## Finding the strain along [110] under uniaxial stress that gives ZnS (zinc blende) the minimum direct gap I want

To find the strain along [110] under uniaxial stress at which ZnS (zinc blende) has a minimum direct gap of 2.580 eV (within 0.007 eV), I ran a series of r2SCAN calculations with VASP. The choice is restricted to 0, +1, +2 and +3 %, since those are the only settings at which runs can be made.

The first run, at 0 %, gives 2.720 eV. The first run used the setting at the very end of the range, and its result was too high, so the search continued with the settings on the only side left, beginning with +2 %. It gave 2.626 eV. A linear estimate from the last two results points to roughly +3.0 %. Running at +3 %, the nearest setting to that, gives 2.579 eV. That is within the tolerance of the target, so the search stops here.